For Y5Pb3 (P6_3/mcm), the question is which biaxial strain in the (10-10) plane gives a mean nearest-neighbour distance of 3.1142 Å, with a tolerance of 0.0006 Å. The runs use PET-OMAD-S in UPET. Calculations are available only at 0, +1, +2 and +3 %.

The first run, at 0 %, gives 3.1116 Å.

So far the value is too low. It is known that stretching a crystal usually moves its atoms apart, and this points to +1 % as the next setting. The calculation there gives 3.1144 Å.

This meets the target of 3.1142 Å within the tolerance, which ends the search.

By interpolation between the runs, the setting for exactly 3.1142 Å is about +0.93 %.